Using PBEsol in VASP, we search for the biaxial strain in the (0001) plane that gives Ni2AsP (P-6m2) a mean nearest-neighbour distance of 2.3520 Å, within 0.0007 Å. The settings available for the runs were 0, +1, +2 and +3 %, and no others.

We start at +2 %, which gives 2.3665 Å. The value so far is too high. Since stretching a crystal usually moves its atoms apart, the next setting should lie on the side that corrects this, so we try +1 %, which gives 2.3652 Å. The last step went the right way but not far enough, so we go further, to 0 %. It gives 2.3522 Å. The result is within the tolerance, so the search is complete after three runs in total.